Among 10 crystals that contain arsenic, we search for one with a band gap of 1.714 eV, within 0.070 eV. Candidates are calculated one at a time with r2SCAN+D3(BJ) in GPAW 26.7.0. The underlying structures come from a prior relaxation with PBEsol.

Each candidate's mean atomic mass is already available, as listed below.

```
candidate          mean atomic mass (u)
Cd3BiAs2P (P-6m2)                103.86
Al2GaAs3 (I-4m2)                  58.08
Al8AsP7 (R3)                      31.72
Ga2InSb2As (P3m1)                 95.45
GaAlAs2 (F-43m)                   61.64
Al4As3P (P3m1)                    45.46
AlInAsP (Pmm2)                    61.92
AlGa3SbAs2P (Pm)                  67.34
AlGaAsP (Pmc2_1)                  50.65
Al2Ga2As3P (Pm)                   56.14
```

Earlier results for crystals that contain arsenic show that those with a higher mean atomic mass mostly have a smaller band gap, which guides the choice.

The band gap of Cd3BiAs2P, the first candidate, comes out as 0.000 eV. Too low, so we move to a lower mean atomic mass: AlGaAsP, with 50.65 u, gives 1.726 eV. This crystal satisfies the target within tolerance and is the one sought.